The task is to find the strain along [001] under uniaxial stress that gives NbNO (P2_1/c) a mean nearest-neighbour distance of 2.0172 Å, to within 0.0005 Å. The mean nearest-neighbour distance is calculated with PET-MAD-S 1.6 in UPET 0.3.1. The available runs are limited to -3, -1.5, 0, +1.5 and +3 %.

The search starts at 0 %, where the value is 2.0205 Å. With the value above the target, a probe at +3 % follows. It returns 2.0173 Å. This value is close enough to the target of 2.0172 Å. No further run is needed.